## Tuning the density of AlRu (CsCl type) through the share of Ru replaced by Rh

The question here is which share of Ru replaced by Rh brings the density of AlRu (CsCl type) to 8.13 g/cm³ within 0.01 g/cm³. It is answered with PBEsol calculations in VASP. At settings other than 0, 33.3, 66.7 and 100 %, no runs could be done.

Starting at 100 % gives a value of 8.22 g/cm³.

With the first run at the limit of the range and its value too high, only the settings on the far side were left to try. 66.7 % came next and gave 8.20 g/cm³.

The value approached the target but did not reach it, so 33.3 % is tried next and gives 8.13 g/cm³.

The difference from the target is within the tolerance, and the search was complete after three runs.

The runs described so far are summarised below in the order in which they were made.

| share replaced (%) | density (g/cm³) |
|---|---|
| 100 | 8.22 |
| 66.7 | 8.20 |
| 33.3 | 8.13 |